**Screening crystals of space group R32 that contain oxygen for a given band gap**

The aim is to find, among 13 crystals of space group R32 that contain oxygen, one with a band gap of 3.60 eV to within 0.20 eV. Each candidate is calculated in turn with PW91 in GPAW. All crystals entered the calculations in structures previously relaxed with PBEsol. The known mean atomic mass of all candidates is listed in the following table.

| candidate | mean atomic mass (u) |
|---|---|
| MnSnO3 | 44.33 |
| KLiBi2O6 | 56.00 |
| CsLiBi2O6 | 65.38 |
| ScAl2BiO6 | 40.39 |
| SrAl2SnO6 | 35.63 |
| NaLiBi2O6 | 54.39 |
| Al3GaO6 | 24.67 |
| SnSiO3 | 38.96 |
| CoSnO3 | 45.13 |
| SrZrFe2O6 | 38.65 |
| RbBe2BO3F2 | 22.26 |
| SrZrAl2O6 | 32.88 |
| LaYAl2O6 | 37.78 |

In earlier results for crystals of space group R32 that contain oxygen, the mean atomic mass and the band gap mostly moved in opposite directions, with a higher mean atomic mass matching a smaller band gap. This informs which candidate comes next.

The first candidate is RbBe2BO3F2, and its band gap comes out as 6.24 eV. Too high. The next choice is SrAl2SnO6, whose mean atomic mass of 35.63 u is higher, and its result is 0.77 eV. The straight line through the last two results reaches the target at a mean atomic mass of about 28.71 u. Next is Al3GaO6, whose mean atomic mass of 24.67 u is nearest, and the result is 4.85 eV. Linear estimate from the last two results: a mean atomic mass of about 28.03 u. The nearest remaining candidate, SrZrAl2O6 at 32.88 u, gives 3.58 eV. The result is close enough to 3.60 eV, and this crystal completes the search.